Using r2SCAN+SOC in the unnamed plane-wave code, we calculate the minimum direct gap of 12 crystals that contain silicon in sequence until one reaches 1.7 eV within 0.2 eV. The crystal structures were relaxed beforehand with r2SCAN. For all candidates, the mean atomic mass is available beforehand:

```
candidate  structure  mean atomic mass (u)
CdSiP2         I-42d                  50.6
Ca3SiS          P3m1                  36.1
CuSiAsS          R3m                  49.7
Si2GeO6         C222                  25.0
CdAg2SiS4      I-42m                  60.6
Si3Ge2          R-3m                  45.9
SiGe7         Pmn2_1                  67.1
Si7SnC8         P3m1                  25.7
Si7Ge             Pm                  33.7
Sc2Si2O7        C2/m                  23.5
Y2Si2O7         C2/m                  31.5
Lu2Si2O7        C2/m                  47.1
```

Prior data on crystals that contain silicon link a higher mean atomic mass with a smaller minimum direct gap in most cases. This relation directs the search. The search begins with Lu2Si2O7. Its calculated minimum direct gap is 5.2 eV. The result exceeds the target. We turn to SiGe7, whose mean atomic mass is higher at 67.1 u, and obtain 0.2 eV. A straight line through the last two results puts the target at a mean atomic mass of about 61.1 u. Of the remaining candidates, CdAg2SiS4 comes nearest (60.6 u) and gives 1.5 eV. The search concludes with this crystal, which matches the target.